The aim was a strain normal to the plane of 0.56 % for CaF2 (fluorite), to within 0.05 %, by adjusting the biaxial strain in the (001) plane. The calculations used PBE in GPAW. Runs are possible at -1, -0.5, +0.5 and +1 % and at no other settings.

At -0.5 %, the calculation gives 0.26 %.

At this point the result is too low. It is known that a crystal that is stretched in a plane usually gets thinner across it, so the search moves to -1 %. This gives 0.53 %. The result is within the tolerance, which ends the search after two runs.